### Search among silver-doped crystals for a target substitution energy

Which of 8 silver-doped crystals has a substitution energy of 3.742 eV, within 0.100 eV? The substitution energy is calculated with r2SCAN in the unnamed code, one candidate at a time. Each candidate has a distance to the site's neighbours from earlier calculations. These are listed below.

```
candidate  crystal structure                      defect  mean distance to neighbours (Å)
InCuSe2                I-42d  Ag-doped, cell of 40 atoms                             2.63
AlCuSiSe4               Ama2  Ag-doped, cell of 42 atoms                             2.59
Zn7CdS8                 P3m1  Ag-doped, cell of 64 atoms                             2.47
Hg4TeSe3                P3m1  Ag-doped, cell of 32 atoms                             2.69
Cd8Au5                 I-43m  Ag-doped, cell of 26 atoms                             3.06
Au2PdSn3                R-3c  Ag-doped, cell of 24 atoms                             2.88
SrTiO3                I4/mcm  Ag-doped, cell of 40 atoms                             2.04
ZnGeN2                Pna2_1  Ag-doped, cell of 32 atoms                             2.22
```

Earlier results for silver-doped crystals show that those with a larger distance to the site's neighbours mostly have a lower substitution energy. This guides the choice of candidates.

The first candidate is Ag-doped Hg4TeSe3. Its substitution energy comes out as 0.382 eV.

This is too low, so the next candidate has a smaller distance to the site's neighbours: Ag-doped Zn7CdS8, with 2.47 Å. It gives 1.892 eV.

A straight line through the last two results puts the target at a distance to the site's neighbours of about 2.20 Å. Of the remaining candidates, Ag-doped ZnGeN2 comes nearest (2.22 Å) and gives 3.804 eV.

This matches 3.742 eV within the tolerance. The search ends here.